## Pressure as a means of setting the band gap of ScInO3 (R3c)

At which pressure does the band gap of ScInO3 (R3c) attain 3.226 eV, within a tolerance of 0.020 eV? This question is addressed by PBEsol calculations in GPAW. The available runs are restricted to settings of 0, 5, 10, 15 and 20 GPa.

At 20 GPa, the first result is 3.318 eV. A result that is too high at the outermost setting leaves only one direction open. The subsequent run therefore used 10 GPa, for which the value was 3.113 eV.

The straight line through the preceding two runs meets the target at roughly 15.5 GPa. At the nearest available setting, 15 GPa, the result is 3.224 eV. This value lies within the tolerance, and the search therefore ends after three runs.